**Searching crystals of the Cu3Au type for a target Fermi velocity**

In this example we had 11 crystals of the Cu3Au type and wanted to find one with a Fermi velocity of 1.8 ×10⁵ m/s, within 0.4 ×10⁵ m/s. We calculated the Fermi velocity with LDA in SIESTA, one candidate at a time.

Earlier calculations had given us the volume per atom for each candidate. The table below lists them.

| candidate | volume per atom (Å³) |
|---|---|
| Mg3Sn | 21.398 |
| VFe3 | 10.354 |
| Ti3In | 16.866 |
| InCd3 | 20.886 |
| AgW3 | 15.331 |
| YIn3 | 22.995 |
| PtRh3 | 13.632 |
| Fe3Ge | 11.178 |
| ZrAl3 | 16.436 |
| RhRu3 | 13.225 |
| CdAu3 | 16.947 |

Among crystals of the Cu3Au type, a larger volume per atom had mostly gone together with a higher Fermi velocity in earlier results. This pattern helped us decide which candidate to try.

1. The search started with YIn3. The calculation gave 7.3 ×10⁵ m/s.
2. We were above the target. Following the rule of thumb, we tried CdAu3, whose volume per atom of 16.947 Å³ is smaller. The result was 12.2 ×10⁵ m/s.
3. The result for CdAu3 moved away from the target, against the rule of thumb. So the volume per atom was not all that mattered. We continued the search. We were above the target. Following the rule of thumb, we tried Fe3Ge, whose volume per atom of 11.178 Å³ is smaller. The result was 2.0 ×10⁵ m/s.

That was close enough: Fe3Ge gave 2.0 ×10⁵ m/s. We needed three runs to find it.